Target: a maximum atomic spin moment of 2.030 μB for MnGaFeAs (P2_1), to within 0.004 μB, by varying the biaxial strain in the (010) plane. Calculations were done with PBEsol in VASP. Calculations can only be run at the following settings: 0, +0.75, +1.5 and +2.25 %.

The first run, at 0 %, gives 1.946 μB. Starting from an extreme setting gave a value below the target. That leaves only the settings on one side, and +1.5 % comes next, at 2.002 μB. From the last two runs, a linear estimate gives roughly +2.25 %. The run at +2.25 %, the closest available, yields 2.032 μB. This is close enough to 2.030 μB, and the search ends after three runs.